We want to find, among 10 crystals that contain calcium, a crystal with an elastic constant C12 of 24.2 GPa, allowing 3.0 GPa either way. The elastic constant C12 is calculated one candidate after another with SevenNet-0 in SevenNet 0.13.0.

Earlier calculations give the formation energy of each candidate, as listed in the table below.

```
candidate         structure  formation energy (eV/atom)
CaGaAsO              P6_3mc                      -1.568
Ca2PbH6               P-3m1                      -0.266
K2CaH4               I4/mmm                      -0.346
CaLaBi               I4/mmm                      -0.744
CaNbO3     cubic perovskite                      -2.675
CaIn2AsP             P6_3mc                      -0.602
CaSnSO2              P4/mmm                      -1.557
Ca2TaSnO6            P4/mmm                      -2.453
CaInAsO              P6_3mc                      -1.410
SrCaBi               I4/mmm                      -0.723
```

Earlier results for crystals that contain calcium show that formation energy and elastic constant C12 mostly move in opposite directions, so that a higher formation energy tends to go with a smaller value of elastic constant C12. We use this to guide the choice among the candidates. The search opens with CaInAsO, whose elastic constant C12 is 32.8 GPa. This is too high, so we turn to a crystal with a higher formation energy: CaLaBi, whose formation energy is -0.744 eV/atom. It gives 25.6 GPa. The result meets the condition, so this is the crystal sought, found after two runs.